# Finding the pressure that gives Hf2TiO6 (P-3m1) a target lattice parameter c

We want the lattice parameter c of Hf2TiO6 (P-3m1) to come to 8.2878 Å, give or take 0.0100 Å, and we look for the pressure that does this. Each run is a PBEsol calculation in VASP. The available settings are 0, 5, 10, 15 and 20 GPa, and no others can be used for a run.

At 0 GPa, the starting point, the result is 8.4781 Å. The current value is too high, and since pressure usually shortens the lattice parameters, we choose 10 GPa for the next run. It yields 8.3763 Å. A straight line through the last two runs reaches the target at about 18.7 GPa. The nearest setting available is 20 GPa, and it gives 8.2871 Å. Since this lies within the tolerance, we stop here.